# GaIn5As6 (Pm): adjusting biaxial strain in the (010) plane to reach a given strain normal to the plane

The task in this entry is to find the biaxial strain in the (010) plane at which the strain normal to the plane of GaIn5As6 (Pm) comes to 1.2 %, with a tolerance of 0.1 %. I use PET-OMAD-S in UPET 0.3.1. I can only run calculations at the following settings: -1.5, -0.75, +0.75 and +1.5 %.

The run at +0.75 % comes first and gives -0.5 %. I next try -0.75 %, because the current value is too low and a crystal that is stretched in a plane usually gets thinner across it. The run gives 0.6 %. A straight line through the last two runs reaches the target at about -1.57 %. The nearest setting available is -1.5 %, which gives 1.2 %. This result lies close enough to 1.2 %, and the search ends after three runs.